The task is to find the strain along [100] under uniaxial stress at which ZrHfSi2O8 (I-4m2) has a volume per atom of 11.275 Å³, within 0.020 Å³. The calculations are carried out with PBE in VASP. Calculations are possible at -2.4, -1.2, 0, +1.2 and +2.4 %, but not at any setting in between.

The first calculation is made at 0 % and gives 11.084 Å³. The value so far is too low. Since stretching a crystal usually gives it more volume, the next setting should be +1.2 %, which gives 11.172 Å³. A straight line through the last two runs reaches the target at about +2.6 %. The nearest available setting is +2.4 %, which gives 11.263 Å³. This result is close enough to the target, so no further runs are needed.